# Screening crystals of space group P6_3mc by Young's modulus

Which of 8 crystals of space group P6_3mc has a Young's modulus of 47.6 GPa, within 6.0 GPa? We calculate the Young's modulus candidate by candidate with PET-OMAD-S+D3(BJ) in UPET 0.3.1. Earlier calculations give the volume per atom for every candidate, as the following table shows.

| candidate | volume per atom (Å³) |
|---|---|
| HfSiC2 | 12.80 |
| MgZnSe2 | 23.42 |
| Mg3TeSe2 | 27.37 |
| Zn3TeSe2 | 23.42 |
| TiSiC2 | 11.39 |
| SiSnC2 | 12.82 |
| Al2SeS | 21.93 |
| NaCdP | 23.59 |

Among crystals of space group P6_3mc, a larger volume per atom has mostly gone together with a lower Young's modulus in earlier results, and the search makes use of this.

The first candidate is Zn3TeSe2, and its Young's modulus comes out as 67.1 GPa. Too high. Next comes NaCdP, with a larger volume per atom of 23.59 Å³. We obtain 46.8 GPa. The target is met by NaCdP, with 46.8 GPa. In total we use two runs.